## Which biaxial strain in the (110) plane yields the wanted strain normal to the plane in TiN (rock salt)

The goal is the biaxial strain in the (110) plane at which TiN (rock salt) has a strain normal to the plane of 0.505 %, to within 0.090 %. Each run uses MEAM in LAMMPS. Only -1.5, -0.75, +0.75 and +1.5 % are open to calculation.

The first run, at +1.5 %, gives -0.915 %.
The result is too low, and a crystal that is stretched in a plane usually gets thinner across it. So -0.75 % is the next setting. It yields 0.483 %.
The target is 0.505 %, and this result lies within the tolerance. We stop here.